**A screen of crystals that contain nitrogen for a target effective electron mass**

The target is an effective electron mass of 0.11 mₑ, within 0.02 mₑ. The candidates are 9 crystals that contain nitrogen. One candidate at a time is calculated with revPBE in FLEUR. The structures used here come from an earlier relaxation with PBE. Each candidate has a minimum direct gap from earlier calculations. These values are collected in the table.

```
candidate  structure  minimum direct gap (eV)
AlN         wurtzite                     4.02
BaZnNF        P4/nmm                     1.62
Sc3InN4         Cmmm                     0.83
InB3N4         P-43m                     3.43
Sc3InN4         C2/m                     1.47
MgSnN2         P-4m2                     0.81
ScInN2          R-3m                     2.33
InAlN2          P3m1                     0.93
GaN         wurtzite                     1.76
```

Among crystals that contain nitrogen, a larger minimum direct gap mostly goes with a larger effective electron mass. This rule comes from earlier results. It is used to pick the next candidate.

The first candidate is AlN. Its effective electron mass comes out as 0.29 mₑ. This is above the target. The next candidate should have a smaller minimum direct gap. The choice is InB3N4 (3.43 eV), which gives 0.86 mₑ. The step to InB3N4 went the wrong way. The rule of thumb does not always hold. The minimum direct gap is one factor among others. As the value is too high, the search moved to a smaller minimum direct gap, taking MgSnN2 (0.81 eV). The outcome was 0.11 mₑ. This is the crystal sought. The search stops after three runs.